# Finding a crystal with a given mean nearest-neighbour distance among crystals of space group I4_1/amd

The aim is to find a crystal among 11 crystals of space group I4_1/amd whose mean nearest-neighbour distance is 2.1045 Å, accurate to 0.0300 Å. Candidates are run one at a time with PBE in VASP.

The following table lists the candidates together with their mean atomic mass, known beforehand.

| candidate | mean atomic mass (u) |
|---|---|
| CaCrO4 | 26.01 |
| YScN2 | 40.47 |
| MgZnO2 | 30.42 |
| CaWO4 | 47.99 |
| In2AgGe2 | 96.55 |
| SnO2 | 50.24 |
| GdVO4 | 45.36 |
| YInN2 | 57.94 |
| HfS2 | 80.87 |
| InAlN2 | 42.45 |
| CaMoO4 | 33.34 |

For crystals of space group I4_1/amd, previous results suggest that the mean nearest-neighbour distance is usually larger when the mean atomic mass is higher. This steers the search.

1. For CaCrO4, the first candidate, the calculated mean nearest-neighbour distance is 1.7846 Å.
2. The result is too low. Choosing a higher mean atomic mass, we take CaWO4, whose mean atomic mass is 47.99 u, and get 1.8958 Å.
3. The linear estimate from the last two results is a mean atomic mass of about 89.24 u. The closest remaining candidate is In2AgGe2, at 96.55 u, which gives 2.8262 Å.
4. From a straight line through the last two results, the mean atomic mass we want is about 58.88 u. The nearest remaining candidate is YInN2 (57.94 u), giving 2.3289 Å.
5. The result is too high. Choosing a lower mean atomic mass, we take SnO2, whose mean atomic mass is 50.24 u, and get 2.0873 Å.

This is the crystal we were looking for, so the search ends here.